The task is to find the pressure that brings the shortest interatomic distance of TiC (rock salt) to 2.126 Å, within 0.006 Å. Each run is a calculation with PBE in the unnamed plane-wave code. The allowed settings are -2, -1, 0, 0.9, 1.8, 2.1, 4.2, 4.5, 9, 15, 22.5, 30, 45 and 60 GPa, and no others.

We begin at 0 GPa. The result is 2.166 Å. The value so far is too high. We know that pressure usually brings the atoms closer together. This tells us which side to search. The next setting is 0.9 GPa, and it gives 2.164 Å. A straight line through the last two runs reaches the target at about 18.00 GPa. The nearest available setting is 15 GPa. It gives 2.128 Å. The value matches the target within the tolerance. The search is complete after three runs.